Which of the crystals that contain silicon has the wanted effective electron mass

Among 13 crystals that contain silicon, we look for an effective electron mass of 0.326 mₑ, within 0.020 mₑ. Calculations with PBEsol in VASP handle one candidate at a time.

Earlier calculations already give the minimum direct gap of each candidate. The table below lists them.

\begin{tabular}{lr}
\hline
candidate & minimum direct gap (eV) \\
\hline
Si3SnO8 (R3m) & 3.21 \\
Si3GeO8 (P3m1) & 4.75 \\
Si3Ge3N8 (P31c) & 3.61 \\
Ba6SiGeO10 (I-42m) & 3.13 \\
ZnSiO3 (Cm) & 1.03 \\
SnSiO4 (I4\_1/amd) & 2.24 \\
Zr3SiO8 (P2/m) & 2.60 \\
HfIn4Si2GeO14 (Cm) & 2.50 \\
Tl2SiF6 (Fm-3m) & 4.77 \\
Lu2Si2O7 (Fd-3m) & 5.20 \\
VCoSi (half-Heusler) & 0.99 \\
Mg2SiGeO6 (R3) & 4.80 \\
Zr2HfSiO8 (P-4m2) & 1.75 \\
\hline
\end{tabular}

For crystals that contain silicon, the minimum direct gap and the effective electron mass tend to rise together. Earlier results show that a larger minimum direct gap mostly means a larger effective electron mass. The search follows that hint.

The first calculation is for Lu2Si2O7. It yields 1.124 mₑ.

This is above the target. A candidate with a smaller minimum direct gap should help, and VCoSi has one, at 0.99 eV. Its result is 0.336 mₑ.

This crystal matches 0.326 mₑ closely enough. The search is over.